### Which of the crystals that contain tantalum has the volume per atom I need

Which of these 14 crystals that contain tantalum has a volume per atom of 10.77 Å³, within 0.40 Å³? I calculated the volume per atom with PET-OMAD-S in UPET 0.3.1, one candidate at a time. I had the mean atomic mass for every candidate beforehand. Here it is:

| candidate | mean atomic mass (u) |
|---|---|
| TiTaVN3 (Imm2) | 53.6 |
| TaVSe5 (I4mm) | 89.5 |
| HfTaNbN3 (P3m1) | 82.4 |
| TaBe2 (cubic Laves) | 66.3 |
| TaW3 (Pm-3n) | 183.1 |
| TaWSi2Ge2 (Cmmm) | 94.4 |
| TaNbV2O10 (P1) | 38.3 |
| TaAl2 (P6_222) | 78.3 |
| TaCo2Rh (P4/mmm) | 100.4 |
| TaVO5 (P2_1/m) | 44.6 |
| HfTa3B8 (P6/mmm) | 67.3 |
| HfTaNb2N4 (P2/m) | 75.2 |
| TiTaNbRu3 (Amm2) | 104.2 |
| ScTaGe2Pb2 (C2) | 130.9 |

In earlier results for crystals that contain tantalum, the volume per atom is mostly larger when the mean atomic mass is higher. This trend guides the choice.

For HfTa3B8, the first one I calculated, the volume per atom is 9.18 Å³.

Below the target, so I went to a higher mean atomic mass. HfTaNb2N4 (75.2 u) gives 10.69 Å³.

That matches the target of 10.77 Å³ within the tolerance, so this crystal is the one, found after two runs.